## Share of Hf replaced by Zr and the volume per atom of Hf3Se2S4 (C2/m)

This part of the data set records a search for the share of Hf replaced by Zr that brings the volume per atom of Hf3Se2S4 (C2/m) to 23.495 Å³, to within 0.020 Å³, using calculations with r2SCAN+D3(BJ) in the unnamed code. The settings available for runs are 0, 33.3, 66.7 and 100 %, and each run uses exactly one of them.

At 100 %, the starting point, the calculation yields 23.722 Å³.

The search began at one end of the settings, where the result turned out too high. Only one direction was left open after that, and the following run, at 66.7 %, gave 23.598 Å³.

From a straight line through the previous two points, the target should lie at about 39 %. The run at 33.3 %, the closest setting available, returns 23.488 Å³.

That result lies close enough to the target of 23.495 Å³, and no further runs were needed.